Which of 12 crystals of space group C2/m has a formation energy of -0.655 eV/atom, within 0.100 eV/atom? The formation energy is calculated with PW91 in SIESTA, one candidate at a time.

From earlier calculations, the mean nearest-neighbour distance is available for every candidate. These values are tabulated below.

```
candidate     mean nearest-neighbour distance (Å)
Sn8Se5S3                                    2.982
Ge8Se5S3                                    2.793
Pb8Se5S3                                    3.057
TiW4                                        2.734
Cd2SeS                                      2.702
Lu2O3                                       2.201
Sc2Si2O7                                    1.727
Y4NbBi2SbO14                                2.136
ZrHfNb4N6                                   2.202
Cu3AuSn4                                    2.637
TiZnO3                                      1.950
LiNbO3                                      1.989
```

The selection was guided by earlier results for crystals of space group C2/m, according to which those with a larger mean nearest-neighbour distance mostly have a higher formation energy.

1. Starting with Lu2O3, a formation energy of -3.617 eV/atom is obtained.
2. Since the result is too low, Pb8Se5S3 follows, its mean nearest-neighbour distance being larger at 3.057 Å. It gives -0.642 eV/atom.

This crystal is the one sought, and the search ends here.